At which share of In replaced by Al does the band gap of SrLiIn3P4 (P-43m) come to 0.77 eV, within 0.05 eV? We answer this with PBE+D3 runs in CP2K. The only settings we can calculate are 0, 33.3, 66.7 and 100 %.

First run at 100 %: 1.41 eV. Since the first run already uses an extreme setting and its value is too high, the search can only move one way. 33.3 % is next and gives 0.63 eV. Since the results at 33.3 % and 100 % bracket the target, we try 66.7 %, which lies in between, and get 0.90 eV. No setting meets the target. The neighbouring settings 33.3 % and 66.7 % bracket 0.77 eV, yet both miss the tolerance. 66.7 % comes closest at 0.90 eV, and linear interpolation puts the target near 51 %.